At which biaxial strain in its plane would the film height of InS (single layer) come to 3.138 Å, within 0.004 Å? This was determined by rSCAN calculations in VASP. Runs were possible only at the following settings: -1, -0.5, 0, +0.5 and +1 %.

At 0 %, the first run gave 3.095 Å. Being too low, the first result alone did not indicate which way to move. A second run at −1 % gave 3.135 Å. The result lay close enough to the target of 3.138 Å, so the search stopped here.